### Target effective electron mass: a search over crystals of three elements

This section looks for an effective electron mass of 0.365 mₑ among 14 crystals of three elements, with a tolerance of 0.010 mₑ. Calculations use r2SCAN+D3(BJ) in VASP 6.6.1 and are done one by one. All structures had first been relaxed using PBE+D3(BJ). Earlier calculations give the band gap for each candidate. These values are listed below.

```
candidate	structure	band gap (eV)
BiTeCl	P6_3mc	1.485
Ga4TeSe3	P3m1	0.856
ZnCdCl4	C2/m	4.306
GaInS2	R3m	1.374
SbSBr	Pnma	1.908
CaPb2I6	P3m1	2.744
Sn4Se5S3	Pm	0.820
BiSb3S6	R3m	0.449
ZnSn3O4	P4mm	1.160
Zn2AsI	R3m	0.792
SnPb3I8	P2/m	2.334
ZnPS3	C2/m	2.586
GaInS2	P-6m2	1.465
InBiSe3	C2/m	0.630
```

Among crystals of three elements, earlier results link a larger band gap to a larger effective electron mass in most cases. We use this to choose.

The first candidate is GaInS2 (R3m). Its effective electron mass comes out at 0.187 mₑ.

This is too low. A crystal with a larger band gap is next: CaPb2I6, with 2.744 eV. It gives 0.375 mₑ.

This crystal is the one that was looked for.